### Selecting by lattice parameter a from a set of crystals of the CsCl type

The task is to find, among 12 crystals of the CsCl type, one whose lattice parameter a is 2.858 Å to within 0.060 Å. Each candidate is calculated in turn with PBE in the unnamed code. For each candidate, the mean atomic mass is known in advance. It is listed here.

```
candidate,mean atomic mass (u)
CsI,129.9
LiO,11.5
YHg,144.7
CaIn,77.4
HfPd,142.5
TiCo,53.4
CuZn,64.5
ScAu,121.0
CuO,39.8
YRh,95.9
SrTe,107.6
CoGa,64.3
```

Among crystals of the CsCl type, a higher mean atomic mass mostly goes with a larger lattice parameter a, according to earlier results. This helps us choose the next candidate. We start with ScAu. The calculation gives 3.406 Å. Too high. We therefore choose CaIn, whose mean atomic mass is lower (77.4 u), and find 3.890 Å. Here the guide fails, since CaIn moved away from the target. The mean atomic mass is only part of the story, so we keep searching. We are above the target, so we move to LiO, with a lower mean atomic mass of 11.5 u. Its result is 2.492 Å. A straight line through the last two results puts the target at a mean atomic mass of about 28.8 u. Of the remaining crystals, CuO comes nearest (39.8 u), and it gives 2.635 Å. Since the value is too low, we look for a higher mean atomic mass. CoGa, at 64.3 u, gives 2.882 Å. We have found the crystal we were looking for, which ends the search.